We searched for the biaxial strain in the (0001) plane that brings the density of Cd2SeS (P3m1) to 5.68 g/cm³ within 0.02 g/cm³, calculating each setting with Stillinger-Weber in LAMMPS. The available runs are restricted to -4.5, -3, -1.5 and 0 %, and intermediate settings were not computed.

The search began at 0 %, where the value is 5.32 g/cm³. So far the result is too low. Because stretching a crystal usually lowers its density, the search continued with −3 % and obtained 5.56 g/cm³. The last two runs, joined by a straight line, suggest roughly −4.5 %, and the nearest setting we could use, −4.5 %, yields 5.69 g/cm³. This is within the tolerance, which ends the search after three runs.